### Selecting from crystals of space group P6/mmm by maximum atomic spin moment

We search among 9 crystals of space group P6/mmm for one with a maximum atomic spin moment of 1.695 μB within 0.050 μB, computing one candidate at a time with PBEsol in SIESTA. For each candidate, the density of states near the Fermi level is known from earlier calculations. The table lists these values.

| candidate | DOS within 0.2 eV of the Fermi level (states/eV per atom) |
|---|---|
| NiPd | 1.60 |
| LaCo5 | 1.56 |
| Mn3ZnGe2 | 0.98 |
| Mn3Ge2Pb | 0.46 |
| Mn3Ge2Sn | 0.47 |
| MnB2 | 0.31 |
| Mn3CdGe2 | 0.65 |
| CaNi5 | 1.22 |
| CrB2 | 0.85 |

Among crystals of space group P6/mmm, a higher density of states near the Fermi level has mostly gone together with a smaller maximum atomic spin moment in earlier results, and the search makes use of this.

The search opens with CrB2. Its maximum atomic spin moment is 0.786 μB. This is too low, so we take a crystal with a lower density of states near the Fermi level next: MnB2, whose density of states near the Fermi level is 0.31 states/eV per atom. It gives 1.685 μB. The value meets the target of 1.695 μB within the tolerance, so this crystal is the one we want.